Which value of the share of Si replaced by Ge gives Si (I4/mmm) the required mean nearest-neighbour distance

Let us find the share of Si replaced by Ge at which Si (I4/mmm) reaches a mean nearest-neighbour distance of 2.365 Å, to within 0.005 Å. We try settings one at a time, calculating each with UPET at the PET-MAD-S 1.6 level. For this exercise, a calculation can be done at 0, 25, 62.5, 87.5 and 100 %, but not in between or beyond these values.

As a starting point we take 0 %, which gives 2.345 Å. We began at one end of the range and got a value below the target. The search can only continue in one direction now. Trying 62.5 % gives 2.402 Å. Drawing a straight line through the last two points, we expect the target near 22 %. We run the closest setting, 25 %, and get 2.364 Å. This is within the tolerance, so the search ends here.